**Choice of biaxial strain in the (0001) plane for a target volume per atom in Ga2S3 (R-3c)**

For Ga2S3 (R-3c) I look for the biaxial strain in the (0001) plane that brings the volume per atom to 18.694 Å³ within 0.050 Å³. The runs are PBE calculations done in VASP. Only the settings 0, +1.2, +2.4 and +3.6 % are open to calculation.

The first run, at +3.6 %, gives 19.643 Å³. I next try +1.2 %, because the current value is too high and stretching a crystal usually gives it more volume. The run gives 19.016 Å³. Drawing a straight line through the two latest results, I expect the target at roughly 0.0 %. The nearest setting I can use is 0 %. It gives 18.712 Å³. This result lies close enough to 18.694 Å³, and the search ends after three runs.